# Finding the strain along [100] under uniaxial stress that gives SiGe5 (Imm2) a set volume per atom

The strain along [100] under uniaxial stress is sought at which the volume per atom of SiGe5 (Imm2) comes to 21.771 Å³ (tolerance 0.020 Å³). Method: Tersoff in LAMMPS. The available settings are -3, -2, -1 and 0 %, and no others.

The run at 0 % comes out at 22.162 Å³.

Stretching a crystal usually gives it more volume. With the value too high, the search moves to −2 %, which gives 21.903 Å³.

A linear estimate puts the target at about −3.0 %, so −3 % is next and gives 21.782 Å³.

This is within the tolerance of the target, so the search ends.

The table below gathers these runs in sequence.

```
strain (%)  volume per atom (Å³)
0                         22.162
−2                        21.903
−3                        21.782
```